Finding the thickness of a film with (110) faces that gives Mg2ZnCdO4 (P4mm) a target minimum direct gap

At what thickness of a film with (110) faces does the minimum direct gap of Mg2ZnCdO4 (P4mm) reach 1.86 eV, within 0.01 eV? We answer this with PBEsol calculations in SIESTA. We can carry out calculations at 4.4, 6.6, 8.8 and 11 Å, and at no other settings.

A first calculation at 8.8 Å yields 1.89 eV. The value is above the target. With only one point the direction is unclear, so a second run at 6.6 Å was made, giving 1.99 eV. That step went the wrong way, so we tried 11 Å, on the other side, which gives 1.86 eV. That falls within the tolerance, which ends the search after three runs.